Search among 14 crystals that contain gold for a formation energy of -1.53 eV/atom, tolerance 0.07 eV/atom. Each candidate run separately with PBE+U in VASP. Earlier calculations give the volume per atom of each candidate. They are listed below.

```
candidate,structure,volume per atom (Å³)
Gd3CoAu,C2/m,25.2
Li2Gd3Au7Sn2,Pnnm,21.3
EuNi2Au4,C2/c,18.1
CsMnAuF6,Imma,18.0
GdAl8Au4Si,I4/mmm,18.7
EuAu2B2,Fddd,17.0
Na4FeAuO5,Cmcm,13.7
Gd3Hf2AuBi3,P6_3/mcm,26.0
V3AuO8,P2_1/m,13.1
V4AuO10,C2/m,12.3
MnAuF4,I4/mcm,13.4
EuAu5Si3,Cmcm,20.2
Eu2AlAu2,P4/mbm,26.2
CoAu2SiO4,Pc,14.7
```

Earlier results on crystals that contain gold: volume per atom and formation energy mostly rise together. A larger volume per atom usually means a higher formation energy. This guides which candidate to try.

First calculation, Eu2AlAu2: -0.57 eV/atom. The value is too high. With a smaller volume per atom of 20.2 Å³, EuAu5Si3 is next and gives -0.26 eV/atom. EuAu5Si3 breaks the trend. Cannot rely on volume per atom alone. Search goes on. Over target, so smaller volume per atom next. Candidate V4AuO10, volume per atom 12.3 Å³. Result: -2.05 eV/atom. Linear estimate: volume per atom near 14.6 Å³. Nearest remaining candidate is CoAu2SiO4, at 14.7 Å³. Got -1.47 eV/atom. CoAu2SiO4: -1.47 eV/atom. On target. Finished.